To find the share of In replaced by Al at which the band gap of SrIn2S4 (Cccm) comes to 2.115 eV within 0.090 eV, we ran PBE+D3(BJ) calculations in GPAW. The crystal structures had been relaxed with PBE before these calculations. Calculations could be set up at 0, 25, 50, 75 and 100 % and at no other settings.

The search began at 100 %. The result was 3.887 eV.
After the first run at the end of the range gave too high a value, the only settings left were on one side of it. We ran 75 % next. The result was 3.042 eV.
Following a straight line through the last two points, the target should be reached near 48 %. We used 50 %, the nearest available setting, and obtained 2.721 eV.
Drawing a straight line through the last two results put the target near 3 %. The closest setting we could use was 0 %. It gave 2.158 eV.
With that, the target was met and the search was closed.